We have 14 crystals that contain ruthenium. We look for one with a formation energy of -0.9483 eV/atom, within 0.1000 eV/atom. Each candidate is calculated separately with r2SCAN, using VASP 6.6.1.

Each candidate's mean nearest-neighbour distance is known from earlier calculations and is shown in the table.

```
candidate,mean nearest-neighbour distance (Å)
Ba2TiRuO6 (Fm-3m),2.1595
PtRuSiGe (P2_1),2.5284
HfCoRuSi2 (Cmme),2.3950
Ca2LuRuO6 (C2/m),2.0534
NiRuWMo (Pmm2),2.6492
YRu2 (P6_3/mmc),2.7587
RhRu2 (C2/m),2.6338
Ni3RuSiGe3 (Pm),2.3517
Al8Pt5Ru3 (Pm-3m),2.6101
TiNi2RuSi8 (P2/m),2.3400
Ru3Mo2 (P3m1),2.6824
HfRuN (Pm),2.0913
IrRuW2O8 (Cmm2),1.9450
Al6NiPt3Ru2 (Cm),2.5680
```

For crystals that contain ruthenium, earlier results link the two properties: a larger mean nearest-neighbour distance mostly comes with a higher formation energy. This tells us which candidate to try.

1. First we calculate YRu2. This gives -0.3366 eV/atom.
2. This is too high. So we pick a crystal with a smaller mean nearest-neighbour distance: Al6NiPt3Ru2, with 2.5680 Å. It gives -0.9337 eV/atom.

The search ends here, since this crystal is the one we looked for.